Target band gap for MgCl2 (CdI2 type): search over number of layers

Calculations with rSCAN in VASP are used to determine the number of layers at which the band gap of MgCl2 (CdI2 type) equals 6.686 eV, within 0.020 eV. The calculations used structures previously relaxed with rev-vdW-DF2. Calculations are available only at the following settings: 1, 2, 3 and 4 layers.

The first run, at 3 layers, gives 6.519 eV. Being too low, and with the direction not yet known from one run, the result calls for a second run at 4 layers. This gives 6.438 eV. The last step went in the wrong direction, so the next run is at 2 layers, on the other side. It gives 6.681 eV. The deviation from the target is within the tolerance. The search therefore ends.

The following table summarizes every run described in the text, in the sequence in which it was performed.

| layers | band gap (eV) |
|---|---|
| 3 | 6.519 |
| 4 | 6.438 |
| 2 | 6.681 |